Which strain along [010] under uniaxial stress brings the volume per atom of WSnO5 (C2) to 12.593 Å³, within 0.009 Å³? The answer is sought with MACE-MPA-0 in MACE. Calculations are available only at the following settings: 0, +1, +2 and +3 %.

The search begins at +2 %, with a result of 12.538 Å³. The value so far is too low. Since stretching a crystal usually gives it more volume, the next run moves to +3 %, which gives 12.596 Å³. Here the result meets the tolerance, and the search ends. Interpolating between the runs puts the exact value of 12.593 Å³ at about +2.95 %.